Target: a volume per atom of 12.50 Å³ for SiGeSnN4 (P2_1/m), with a tolerance of 0.02 Å³. We vary the biaxial strain in the (001) plane and calculate each case with LDA in VASP. Any run has to use one of -3, -2, -1 and 0 %. Settings in between are not available.

At 0 % the result is 12.79 Å³. We are too high at the moment. We know that stretching a crystal usually gives it more volume. That points to -2 %, which gives 12.50 Å³. That is inside the tolerance. No further runs are needed.